I look for an elastic constant C33 of 145.6 GPa, within 7.0 GPa, among 13 crystals of space group R3m. Each candidate is calculated separately with MACE-MPA-0+D3(BJ) in MACE.

Earlier calculations give the volume per atom of each candidate:

```
candidate    volume per atom (Å³)
Zn3CdO4                      13.1
Li3NbTe3Se                   31.6
Sb3AsTe4Se2                  28.3
WS2                          17.7
Zn2Be3Cd2S7                  18.4
Ga4InAs2P3                   22.3
ZnCd4TeSe4                   28.8
Al5As3P2                     21.7
GaTlTeSe                     29.9
Ti2Pt2SiGe                   17.0
AgBiSbI                      31.2
MgZn3CdO5                    12.9
ZnHgTeSe                     28.9
```

Among crystals of space group R3m, a larger volume per atom has mostly gone with a lower elastic constant C33 in earlier results. This guides my choice. Starting with Li3NbTe3Se: 18.7 GPa. Too low a result was obtained, and the next candidate, Al5As3P2, was picked for its smaller volume per atom of 21.7 Å³. Its result is 166.7 GPa. Linear estimate: the target lies near a volume per atom of 23.1 Å³. The closest remaining candidate is Ga4InAs2P3 (22.3 Å³), which gives 143.4 GPa. This crystal meets the target. Done after three runs.